At which biaxial strain in the (10-10) plane does the strain normal to the plane of Si3N4 (P6_3/m) come to −1.64 %, within 0.20 %? SevenNet-0+D3(BJ) calculations in SevenNet 0.13.0 were used to find out. The available runs covered -2, -1, +1 and +2 %, and nothing in between or beyond.

The starting point was −1 %. The result was 0.77 %.

Because a crystal that is stretched in a plane usually gets thinner across it, and because the value so far was too high, the search continued with +2 %. This run gave −1.54 %.

That value lay within the tolerance, and the search was closed.